The aim is to find, among 12 crystals of four elements, one whose mean nearest-neighbour distance comes to 1.927 Å, within 0.030 Å. I ran PBE in VASP for one candidate at a time.

Here are the candidates with their mean atomic mass, which I had before the search.

```
candidate    structure  mean atomic mass (u)
TaCrS2O2          Cmmm                 54.84
Zr4Co4Sb3P       P-43m                 83.07
Hf2Pt2SeS7          Cm                 87.54
ZrHfMo2O8         C222                 49.13
Ti4PdPt3Si8         Pm                 69.24
Ga6BiSbAs4       P-4m2                 87.40
ZnCuGe2O6           R3                 37.02
CrCo2ReP2       Pmn2_1                 69.67
Sr2ZrSnO6         P4/m                 48.12
LiGeBO4            I-4                 22.05
La2FeRuSi2       P-4m2                 81.82
CdRuAsP            R3m                 79.84
```

Among crystals of four elements, the earlier calculations mostly pair a higher mean atomic mass with a larger mean nearest-neighbour distance. I applied this rule only to crystals of four elements when choosing the next candidate.

For the first candidate, CdRuAsP, I obtained 2.357 Å.

To bring the value down, I turned to a crystal with a lower mean atomic mass. That was ZrHfMo2O8, at 49.13 u, which gave 2.037 Å.

A straight line through the last two results puts the target at a mean atomic mass of about 38.57 u. Of the candidates left, ZnCuGe2O6 comes nearest with 37.02 u, and it gave 1.920 Å.

With this result within the tolerance, the search is over after three runs, and this is the crystal I was after.